Goal: among 12 crystals that contain selenium, one with a band gap of 1.1 eV, within 0.1 eV. Candidates run one by one with PBE in GPAW 26.7.0. Relaxation of the structures was done earlier, with PBEsol.

Candidates and their known mean atomic mass:

| candidate | structure | mean atomic mass (u) |
|---|---|---|
| Sc2GeTe2Se2 | Imm2 | 82.2 |
| Zn6SeS5 | P3m1 | 52.6 |
| InSbTe2Se | Imm2 | 114.2 |
| Hg2SeS | P3m1 | 128.1 |
| Zn4TeSe2S | P3m1 | 72.4 |
| Zn6Te3SeS2 | P31m | 76.5 |
| ZnHgSeO | P3m1 | 90.2 |
| Sn4Te3Se | R3m | 117.1 |
| CaMgTe2Se8 | I-4 | 79.3 |
| Ge6Te2Se3S | Pm | 80.0 |
| FeSeS | Pmn2_1 | 55.6 |
| AlGaAg2Te2Se2 | C2 | 90.7 |

Earlier results for crystals that contain selenium show that those with a higher mean atomic mass mostly have a smaller band gap. This guides the choice.

First candidate: Zn6Te3SeS2, band gap 0.4 eV. The result is too low, so Zn6SeS5 follows, its mean atomic mass lower at 52.6 u. Result 1.7 eV. Linear estimate from the last two results: mean atomic mass about 63.6 u. Closest remaining is FeSeS, at 55.6 u, giving 0.6 eV. The search stops here. Judging by the results so far and the rule that guided the search, the wanted crystal has a mean atomic mass between 52.6 u and 55.6 u. None of the candidates not yet tried is in that range. The closest so far is FeSeS, with 0.6 eV.